Matching a required density of states near the Fermi level within a set of crystals that contain tin

Aim: among 9 crystals that contain tin, find one with a density of states near the Fermi level of 0.41 states/eV per atom (tolerance 0.02 states/eV per atom). Each candidate is calculated in turn with PW91, using Quantum ESPRESSO 7.5. The crystal structures used here come from relaxations done with PBE.

The table gives the mean atomic mass of every candidate, already known before the search.

| candidate | structure | mean atomic mass (u) |
|---|---|---|
| SnPb | R-3m | 163 |
| Si2GeSn | R3m | 62 |
| SiSn | P-3m1 | 73 |
| SnPb | CsCl type | 163 |
| SnPbBiP | R3m | 141 |
| SnC | P3m1 | 65 |
| GeSnPb2 | R3m | 151 |
| SiSn | Pmma | 73 |
| SnPb | I-4m2 | 163 |

In earlier results for crystals that contain tin, a higher density of states near the Fermi level was mostly found together with a higher mean atomic mass. This steers the choice.

First candidate: SnPb (CsCl type), density of states near the Fermi level 0.64 states/eV per atom.

Result above target. Next candidate SnPbBiP, whose mean atomic mass of 141 u is lower. It gives 0.41 states/eV per atom.

Match found: this is the crystal that was looked for. Search closed.